We look for a band gap of 1.4 eV, within 0.1 eV, among 12 crystals that contain tin. Each candidate gets its own PBE calculation in VASP 6.6.1. The crystal structures were relaxed beforehand with PBEsol. The table lists the mean atomic mass of each candidate, which is already known:

| candidate | structure | mean atomic mass (u) |
|---|---|---|
| Ge2SnC3 | Imm2 | 50.00 |
| SiSn2Pb | R3m | 118.18 |
| Ba3SrSn4O12 | Pmm2 | 58.32 |
| TiTaSnC | P3m1 | 89.88 |
| Si2Ge4SnPb | Fmm2 | 84.07 |
| Si3Sn | R3m | 50.74 |
| Ge7Sn | Cm | 78.39 |
| Sc2SnO5 | Pnma | 36.08 |
| Ba2TiSnO6 | Pmm2 | 53.72 |
| W3Ge2SnO15 | Cm | 50.26 |
| Si3Sn2 | Cm | 64.33 |
| SnPb3 | P6_3/mmc | 185.08 |

Earlier results for crystals that contain tin show that a higher mean atomic mass mostly goes with a smaller band gap. This guides the choice among these candidates.

For the first candidate, W3Ge2SnO15, the band gap is 2.0 eV. Above target. We move to a higher mean atomic mass and calculate Ge7Sn, at 78.39 u. This gives 0.0 eV. The last two results, joined by a straight line, suggest a mean atomic mass of about 58.70 u. Next is Ba3SrSn4O12, whose mean atomic mass of 58.32 u comes nearest. It gives 1.3 eV. The result matches the target within the tolerance. The search ends with this crystal after three runs.